**Selecting from crystals of space group Pm-3m on the basis of density**

One at a time, 11 crystals of space group Pm-3m are calculated with r2SCAN in GPAW until one shows a density of 5.90 g/cm³, within 0.10 g/cm³. The following table gives the known mean atomic mass of each candidate.

| candidate | mean atomic mass (u) |
|---|---|
| Cd4TeSe3 | 101.77 |
| Al4TeS3 | 41.46 |
| Y3TlC | 96.62 |
| Sc3TlC | 70.25 |
| Ge | 72.63 |
| Se | 78.97 |
| Ba3PbO | 127.04 |
| LaGa6 | 79.61 |
| ScZr3S4 | 55.86 |
| NbSe | 85.94 |
| Al4As3P | 45.46 |

For crystals of space group Pm-3m, earlier results indicate that the density is mostly higher where the mean atomic mass is higher. The search uses this as a guide.

The first candidate is Ba3PbO, and its density comes out as 6.31 g/cm³. Since the result is too high, the next candidate has a lower mean atomic mass. This is Y3TlC, at 96.62 u, and it gives 6.80 g/cm³. For Y3TlC, the result moved away from the target, against the rule of thumb, so the mean atomic mass is evidently not all that counts. The search goes on. Next, because the value is too high, comes Se, whose mean atomic mass of 78.97 u is lower. Its result is 5.90 g/cm³. Since this is within the tolerance of the target value, this crystal is the one that was looked for, found after three runs.